# A target ionisation energy among films with (110) faces

There are 12 films with (110) faces to choose from. We want an ionisation energy of 4.55 eV, with a tolerance of 0.10 eV. GPAW computes one candidate at a time with HSE06@PBE. A separate relaxation with PBEsol gave the crystal structures. The table gives the band gap for each candidate. These values come from earlier calculations.

| candidate | crystal structure | film | band gap (eV) |
|---|---|---|---|
| BaTe(110) | – | 10 Å, Ba at the surface | 2.252 |
| NaF(110) | rock salt | 6.6 Å | 6.933 |
| Sn2IF3(110) | Cmcm | 4.1 Å | 3.556 |
| AlGaInP3(110) | C222_1 | 5.3 Å | 1.681 |
| Cs2PtH6(110) | Fm-3m | 12.5 Å | 4.739 |
| Lu2Si2O7(110) | C2/m | 15.8 Å | 5.952 |
| HfSiO4(110) | I4_1/amd | 11.6 Å | 6.390 |
| Cs2SnCl6(110) | Fm-3m | 7.3 Å | 4.318 |
| ZnSnSb2(110) | – | 9 Å, Sb at the surface | 0.464 |
| SiGe(110) | C2/c | 9.9 Å, H-capped | 1.946 |
| GaAlN2(110) | P4/mmm | 16.6 Å | 2.005 |
| AlGaO3(110) | C2/m | 5.8 Å | 4.775 |

Earlier results for films with (110) faces show a pattern. Those with a larger band gap mostly have a higher ionisation energy. This guides the choice. NaF(110) is calculated first. Its ionisation energy is 8.11 eV. This is too high. So a crystal with a smaller band gap comes next. That is BaTe(110), with a band gap of 2.252 eV. It gives 4.49 eV. This crystal meets the target of 4.55 eV. The search stops here.